Finding the pressure that gives TiNbGe2 (Cmmm) a target lattice parameter b

Which pressure brings the lattice parameter b of TiNbGe2 (Cmmm) to 4.680 Å, within 0.008 Å? Calculations with r2SCAN in VASP can answer this. Please keep in mind that only 0, 2.5, 5, 7.5 and 10 GPa can be computed. Intermediate settings are not accessible.

At 0 GPa, the calculation gives 4.744 Å.

At this point the result is too high. It is known that pressure usually shortens the lattice parameters, so the search moves to 5 GPa. This gives 4.658 Å.

The results at 0 GPa and 5 GPa are on either side of the target. A run at 2.5 GPa, in between, gave 4.699 Å.

The search ends without a suitable setting. The target of 4.680 Å lies between the results for 2.5 GPa and 5 GPa, which are neighbouring settings, but neither result falls within the tolerance. The closer of the two is 2.5 GPa, with 4.699 Å. A linear interpolation between the two results reaches the target at roughly 3.7 GPa.